This section describes how I searched for the pressure at which the density of In3Au3Sb2N2 (P4mm) equals 9.53 g/cm³ within 0.02 g/cm³, with calculations at the MACE-MPA-0 level in MACE. Only 0, 0.5, 1 and 2 GPa can be used as settings.

Starting at 0 GPa, I obtain 9.45 g/cm³.
The value so far is too low. Since pressure raises the density, I moved to 1 GPa, which gave 9.63 g/cm³.
Drawing a straight line through the two most recent results puts the target at roughly 0.44 GPa. The nearest setting I can use is 0.5 GPa. It gives 9.54 g/cm³.
This is within the tolerance of the target, so I stopped the search here.